Using PBEsol in VASP, candidates among 12 point defects in crystals that contain niobium are calculated one by one until one has a defect formation energy within 0.3 eV of 2.3 eV.

From earlier calculations, the candidates have the maximum shifts of a host atom shown in the table.

| candidate | crystal structure | defect | max. shift of a host atom (Å) |
|---|---|---|---|
| TaNbVC3 | P3m1 | Nb vacancy, cell of 23 atoms | 0.12 |
| NbS | NiAs type | C interstitial, cell of 37 atoms | 0.71 |
| NbAl6W | P4/mmm | Al vacancy (next to 8 Al and 4 W), cell of 31 atoms | 0.07 |
| NbC | I4/mmm | N interstitial, +1.6% biaxial strain in the (001) plane, cell of 33 atoms | 0.24 |
| TiNbAl6 | C2/m | H interstitial, cell of 25 atoms | 0.08 |
| Nb5Te4 | I4/m | H interstitial, cell of 28 atoms | 0.17 |
| YNbGe2O8 | I-4 | Nb interstitial, cell of 25 atoms | 2.29 |
| TaNb3P4 | C2 | Nb-on-Ta antisite, cell of 32 atoms | 0.00 |
| Y2TaNbO8 | C2 | O vacancy (site 3 of 4), cell of 23 atoms | 0.24 |
| NbCo2 | cubic Laves | Co vacancy, cell of 23 atoms | 0.06 |
| LaNbSi2O8 | I-4m2 | Si vacancy (site 2 of 2), cell of 35 atoms | 0.55 |
| NbVO4 | P-42_1m | N interstitial, cell of 25 atoms | 1.04 |

To choose the next candidate, use the trend seen earlier for point defects in crystals that contain niobium: those with a larger maximum shift of a host atom mostly have a higher defect formation energy. For the C interstitial in NbS, the first candidate, the calculation gives 3.1 eV. To bring the value down, the Si vacancy in LaNbSi2O8 is taken next, since its maximum shift of a host atom is smaller (0.55 Å). The result is 9.2 eV. Against the rule of thumb, the Si vacancy in LaNbSi2O8 moved the value away from the target. The maximum shift of a host atom alone does not decide, and the search goes on. Since the value is too high, the search moves to a smaller maximum shift of a host atom. The choice is the Co vacancy in NbCo2 (0.06 Å), which gives 2.3 eV. Since this result meets the target within the tolerance, this crystal is the answer.